## Screening crystals that contain calcium for a target band gap

The search covers 11 crystals that contain calcium. For each candidate, GPAW calculates the band gap with PBEsol. The target is 4.18 eV, with a tolerance of 0.20 eV. Each candidate has a formation energy from earlier calculations. These values are collected in the following table.

| candidate | formation energy (eV/atom) |
|---|---|
| CaGa2Si2 (P4mm) | -0.0810 |
| CaPb2O5 (C2/c) | -1.3897 |
| CaMgScGe2 (Cmmm) | -0.6274 |
| BaCaHf2O6 (I-42m) | -3.3672 |
| CaMgCl4 (P4/mmm) | -2.0299 |
| SrCaW2S6 (P4/mmm) | -0.8995 |
| Ba2CaMoO6 (Fm-3m) | -2.7548 |
| SrCaH4 (P4/mmm) | -0.5494 |
| CaGe2O5 (C2/c) | -2.1578 |
| Ca2SiO4 (P-3m1) | -2.9686 |
| CaMn2AlBi4 (P4mm) | 0.0289 |

The choice of candidates is guided by earlier results for crystals that contain calcium. In these, the band gap is mostly smaller when the formation energy is higher.

1. The search starts with CaGe2O5. The result is 2.70 eV.
2. Since the value is too low, the next crystal needs a lower formation energy. Ca2SiO4 has a formation energy of -2.9686 eV/atom. Its calculated value is 4.19 eV.

Ca2SiO4 gives 4.19 eV. This meets the target of 4.18 eV. The search took two runs.